**Looking through crystals that contain nickel for the right Debye temperature**

Goal: find a crystal among 14 crystals that contain nickel with a Debye temperature of 510.9 K ± 8.0 K. Each candidate gets its own MACE-MPA-0 run in MACE.

Known mean atomic mass for all candidates:

| candidate | mean atomic mass (u) |
|---|---|
| CdNiO2 (Fd-3m) | 50.78 |
| NiCu2Pt (R3m) | 95.22 |
| CoNiPtSi6 (I4mm) | 53.47 |
| Fe6Ni2AsP3 (Pm) | 51.69 |
| NiPd5Si3 (Amm2) | 75.01 |
| Al8CoNi4Ag (P2/m) | 44.10 |
| MnFe2Ni (P4/mmm) | 56.33 |
| Ta2Co11NiMo2 (Amm2) | 78.80 |
| NiPt3Si3Ge (Pm) | 100.10 |
| HfTi3Ni4Si4 (P-43m) | 55.77 |
| NiCuAg4Sn2 (Pmm2) | 98.89 |
| NiTc3 (Cu3Au type) | 87.42 |
| NiCu3Pt2 (P-3m1) | 106.58 |
| CoNiPt2 (I4/mmm) | 126.95 |

For crystals that contain nickel, previous results show the Debye temperature is mostly lower where the mean atomic mass is higher. We use this to pick the next candidate.

1. I started with Fe6Ni2AsP3, which gives a Debye temperature of 408.8 K.
2. That's too low, so next is a crystal with a lower mean atomic mass: Al8CoNi4Ag, at 44.10 u. It gives 507.9 K.

This crystal fits the target of 510.9 K. The search ends here.